Runs with PBEsol in VASP are used to find the pressure at which the lattice parameter c of SiGe3O8 (Immm) equals 6.1720 Å within 0.0030 Å. Calculations are available only at the following settings: 0, 1.5, 3, 4.5 and 6 GPa.

We start at 0 GPa and obtain 6.1879 Å. The value so far is too high. Since pressure usually shortens the lattice parameters, the next run moves to 1.5 GPa, which gives 6.1715 Å. Here the result meets the tolerance, and the search ends. Exactly 6.1720 Å would follow at about 1.45 GPa, interpolated between the runs.